We want the biaxial strain in the (001) plane at which SrTa2Bi2O9 (I4/mmm) has an effective hole mass of 1.540 mₑ, to within 0.008 mₑ. The runs below use PBEsol in VASP 6.6.1. Only the settings -3, -2, -1 and 0 % can be used here, so any value in between has to be judged from these runs.

The first run, at -3 %, gives 1.631 mₑ. Starting from an extreme setting, the first result was too high. Settings on that side are exhausted by definition, so we move inward to -2 %. The result there is 1.602 mₑ.

The last two runs suggest, by a straight line, a setting of about +0.1 %. At 0 %, the closest available, the result is 1.520 mₑ. The target lies between the results at -2 % and 0 %, so the next run is at -1 %, between the two. It gives 1.559 mₑ. Between the neighbouring settings -1 % and 0 % the result passes through the target of 1.540 mₑ, but neither setting lands inside the tolerance. The best available is -1 %, giving 1.559 mₑ. A straight-line estimate places the crossing near -0.5 %.